# Searching over strain along [0001] under uniaxial stress for a target volume per atom in FeI3O9 (P6_3)

At which strain along [0001] under uniaxial stress does the volume per atom of FeI3O9 (P6_3) come to 15.774 Å³, within 0.010 Å³? I answered this with SevenNet-0 calculations in SevenNet. The settings are limited to 0, +0.8, +1.6 and +2.4 %, so any run has to use one of them.

At 0 %, the first run gave 15.707 Å³.

The value so far is too low. Since stretching a crystal usually gives it more volume, I moved to +1.6 %, which gave 15.837 Å³.

Following a straight line through the last two runs leads to about +0.82 %. The nearest available setting, +0.8 %, gave 15.772 Å³.

Since this lies within the tolerance, no further runs were needed. The search took three runs in total.